For 8 crystals of three elements, the band gap is computed candidate by candidate with G0W0@r2SCAN in VASP 6.6.1 until one reaches 3.97 eV within 0.10 eV. Structural relaxation was performed with PBEsol before the property calculations. For guidance, the already known mean atomic mass of the candidates is tabulated below.

<table>
<tr><th>candidate</th><th>mean atomic mass (u)</th></tr>
<tr><td>Ca2MgSe3 (Immm)</td><td>57</td></tr>
<tr><td>LiTaSe3 (R3c)</td><td>85</td></tr>
<tr><td>Ca2MgO3 (Immm)</td><td>25</td></tr>
<tr><td>MgZnS2 (P3m1)</td><td>38</td></tr>
<tr><td>Ca2MgS3 (Immm)</td><td>33</td></tr>
<tr><td>YIn3C3 (P6_3/mmc)</td><td>67</td></tr>
<tr><td>AgHS (Pmc2_1)</td><td>47</td></tr>
<tr><td>TiSi3O8 (Cmmm)</td><td>22</td></tr>
</table>

Among crystals of three elements, previous calculations indicate that those with a higher mean atomic mass mostly have a smaller band gap, which is used to select the next candidate. The first candidate, MgZnS2, gives a band gap of 4.21 eV. Since the result is too high, the next candidate has a higher mean atomic mass. Ca2MgSe3, with 57 u, gives 4.01 eV. This crystal meets the criterion. The search ends after two runs.